This section searches for the biaxial strain in the (111) plane at which Cs2AgBiCl6 (Fm-3m) has a volume per atom of 31.2 Å³, within 0.1 Å³. The runs use r2SCAN in GPAW. No values are stored for settings other than -3.6, -2.4, -1.2 and 0 %.

The search opens with a run at 0 %, which gives 31.5 Å³. It is known that stretching a crystal usually gives it more volume. With the current value too high, the next setting is -1.2 %, and it gives 31.2 Å³. This is within the tolerance, so the search ends here.